# Searching crystals that contain potassium for a target band gap

Among 14 crystals that contain potassium, the aim is to find one whose band gap equals 8.77 eV to within 0.20 eV. Candidates are calculated one after another with r2SCAN0 in VASP 6.6.1. The crystal structures used in these calculations had previously been relaxed with r2SCAN.

The candidates and their known mean atomic mass are listed in the table below.

\begin{tabular}{lrr}
\hline
candidate & structure & mean atomic mass (u) \\
\hline
CsKTl2O2 & P-1 & 102.13 \\
KAs4IO6 & P6/mmm & 46.81 \\
KScTi2O6 & Amm2 & 27.58 \\
KScZr2O6 & Amm2 & 36.25 \\
K4Mg3NiF12 & Im-3m & 25.80 \\
K4MgNi3F12 & Im-3m & 29.24 \\
KMgF3 & cubic perovskite & 24.08 \\
KTlO & C2/m & 86.49 \\
KNiF3 & cubic perovskite & 30.96 \\
KScSn2O6 & Amm2 & 41.75 \\
KScHf2O6 & Amm2 & 53.70 \\
CsKNb2O6 & P4/mmm & 45.38 \\
K2MgNiF6 & P4/mmm & 27.52 \\
K2MnS2 & Ibam & 39.45 \\
\hline
\end{tabular}

Within crystals that contain potassium, earlier results link a higher mean atomic mass to a smaller value of band gap in most cases. The candidates are chosen accordingly.

The first candidate is K2MnS2, with a band gap of 3.98 eV. This result is too low, so the next candidate has a lower mean atomic mass: KMgF3, with 24.08 u. It gives 11.01 eV. The last two results, joined by a straight line, point to a mean atomic mass of about 28.98 u. K4MgNi3F12, with 29.24 u, is the closest remaining candidate and gives 7.32 eV. A straight line through the previous two results reaches the target at a mean atomic mass of about 27.21 u. Calculating K2MgNiF6, the closest remaining candidate at 27.52 u, gives 7.89 eV. Too low a value calls for a lower mean atomic mass, so K4Mg3NiF12 (25.80 u) follows. It gives 8.75 eV. This is the crystal that was looked for, and the search ends.